Calculations with VASP 6.6.1 at the PBE level are employed to determine the biaxial strain in the (001) plane at which the mean nearest-neighbour distance of Mg3Zn4CdO8 (Pm) equals 2.0083 Å within 0.0010 Å. It should be kept in mind that the available settings are limited to -1.2, 0, +1.2 and +2.4 %.

The first run, at 0 %, gives 2.0003 Å. The result so far was too low, and since stretching a crystal usually moves its atoms apart, the next run used +1.2 %, which gave 2.0077 Å. This lies within the tolerance, and the search ended there.